## Screening crystals of three elements for a given band gap

The aim is to find, among 13 crystals of three elements, one with a band gap of 0.70 eV, within 0.10 eV. Candidates are calculated one after the other with revTPSS in VASP 6.6.1. Before these calculations, all structures had been relaxed with LDA.

The following table gives the mean atomic mass of each candidate, known before the search.

```
candidate,structure,mean atomic mass (u)
Zn3SiTe,Pmmm,70
Al3B5N8,Cm,15
Al2SbAs,R3m,63
Cd5SeS4,I4/mmm,77
Si3GeO8,P3m1,24
SiPb2N4,Pm,71
GaAlAs2,Pmc2_1,62
ZrTiN2,P-6m2,42
SiC2N4,Pm,15
SiGeO4,Cmmm,27
Au2PbSe4,I4_1/a,131
TaVO5,Pm,45
Nb2AsP,Imm2,73
```

The choice of the next candidate follows a trend from earlier results for crystals of three elements: where the mean atomic mass is higher, the band gap is mostly smaller.

The search starts with Si3GeO8, which gives 5.19 eV. Since the value is above the target, the search moves to a higher mean atomic mass. Au2PbSe4, at 131 u, yields 0.00 eV. The value is too low. The candidate Cd5SeS4 has a lower mean atomic mass, 77 u, and its result is 0.00 eV. Too low. A crystal with a lower mean atomic mass is chosen, Al2SbAs (63 u), and gives 0.80 eV. The search ends with this crystal.